### Setting the mean nearest-neighbour distance of NbMoN2 (P-6m2) by adjusting the pressure

We want the pressure at which NbMoN2 (P-6m2) has a mean nearest-neighbour distance of 2.1734 Å, give or take 0.0020 Å, and find it with MACE-MPA-0 in MACE. Only the settings 0, 5, 10, 15 and 20 GPa are available for runs.

Starting at 0 GPa, the result is 2.1971 Å.

So far the result is too high, and we know that pressure usually brings the atoms closer together. That points to 5 GPa as the next setting. It gives 2.1853 Å.

The linear estimate based on the last two results is about 10.0 GPa, so the next run is at 10 GPa, the nearest available setting. It gives 2.1743 Å.

The result lies within the tolerance, which ends the search after three runs.